## Searching among crystals that contain titanium for a target bulk modulus

Using UPET with PET-OMAD-S, we calculate the bulk modulus of one candidate at a time until one of the 13 crystals that contain titanium comes within 6.0 GPa of 132.7 GPa. Before starting, it helps to look at what is already known. The volume per atom of each candidate has been calculated before and is given below.

<table>
<tr><th>candidate</th><th>structure</th><th>volume per atom (Å³)</th></tr>
<tr><td>HfTi2C2N</td><td>P-3m1</td><td>10.47</td></tr>
<tr><td>ZrTiSiGe</td><td>Pm</td><td>16.40</td></tr>
<tr><td>Ti2Mo2CN3</td><td>R3m</td><td>9.70</td></tr>
<tr><td>TiMoSi2Ge2</td><td>C2</td><td>14.30</td></tr>
<tr><td>Ti4AlGaC2</td><td>P-3m1</td><td>13.48</td></tr>
<tr><td>Ti2AlRu</td><td>P4/mmm</td><td>14.86</td></tr>
<tr><td>Hf2TiC3</td><td>Immm</td><td>11.52</td></tr>
<tr><td>ZrTiVN3</td><td>I4mm</td><td>10.01</td></tr>
<tr><td>Zr3Ti4N7</td><td>C2/m</td><td>10.42</td></tr>
<tr><td>TiTaN</td><td>P31m</td><td>12.50</td></tr>
<tr><td>HfTi4N5</td><td>R-3m</td><td>9.71</td></tr>
<tr><td>Ba2TiNbO6</td><td>Fm-3m</td><td>13.09</td></tr>
<tr><td>TiTaC2</td><td>P4/mmm</td><td>10.44</td></tr>
</table>

Among crystals that contain titanium, a larger volume per atom has mostly gone with a lower bulk modulus in earlier results. This tells us where to look first.

We start with HfTi4N5. Its bulk modulus is 263.2 GPa.

To bring the result down, we pick a crystal with a larger volume per atom, namely Ti2AlRu at 14.86 Å³. The calculation gives 147.5 GPa.

Too high. We therefore choose ZrTiSiGe, with a larger volume per atom of 16.40 Å³, and obtain 132.8 GPa.

That is within the tolerance, so this crystal is the one we wanted.